At which pressure does the density of RuO2 (rutile) come to 7.093 g/cm³, within 0.006 g/cm³? Calculations with PBEsol in CP2K are used to answer this. Calculations are available only at the following settings: 0, 1.5, 3 and 4.5 GPa.

The first run, at 1.5 GPa, gives 7.130 g/cm³. It is known that pressure raises the density. As the value was too high, the search moved to 0 GPa, and the result was 7.091 g/cm³. This lies within the tolerance of the target value, and the search ends here.